Determination of the biaxial strain in the (001) plane at which Ta3CN2 (Imm2) attains a specified density

The density of Ta3CN2 (Imm2) is to be brought to 13.866 g/cm³, within 0.030 g/cm³, by adjusting the biaxial strain in the (001) plane. Each run is a PBEsol calculation in VASP. Only the settings 0, +1, +2 and +3 % may be used for the runs.

At 0 %, the starting point, the result is 14.047 g/cm³. Given that stretching a crystal usually lowers its density, a value that is too high points towards +2 %. The run at that setting gives 13.689 g/cm³. A straight line through the last two runs reaches the target at about +1.0 %. The nearest available setting, +1 %, gives 13.866 g/cm³. That result lies within the tolerance, and the search is complete.

The complete sequence of runs is tabulated below.

```
strain (%),density (g/cm³)
0,14.047
2,13.689
1,13.866
```